### Setting the lattice parameter c of Al2GaAs2P (P3m1) by pressure

At which pressure does the lattice parameter c of Al2GaAs2P (P3m1) come to 9.687 Å, within 0.004 Å? Calculations with r2SCAN in GPAW answer this. The set of permitted settings is 0, 0.5, 1 and 2 GPa. Runs outside this set are not possible.

Starting at 0 GPa, the calculation gives 9.718 Å. The current value is too high. Since pressure usually shortens the lattice parameters, the next run uses 0.5 GPa. It gives 9.698 Å. By a linear estimate, the target lies at about 0.78 GPa. Running at the nearest available setting, 1 GPa, gives 9.678 Å. The results for the adjacent settings 0.5 GPa and 1 GPa enclose 9.687 Å, yet each lies outside the tolerance. The closest result belongs to 1 GPa and amounts to 9.678 Å. Joining the two results by a straight line gives an estimate of about 0.78 GPa for the target.